For LiH (rock salt), I need the pressure that brings the density to 1.03 g/cm³, within 0.02 g/cm³. The runs use PBEsol in VASP 6.6.1. I have no settings other than 0, 5, 10 and 20 GPa to work with.

First run, at 0 GPa: 0.84 g/cm³. So far the result is too low. I know that pressure raises the density. That points to 5 GPa, and there I got 0.94 g/cm³.

A linear estimate gives about 9.5 GPa. I take 10 GPa, the nearest setting, and get 1.02 g/cm³. This result is within the tolerance, so no further runs are needed.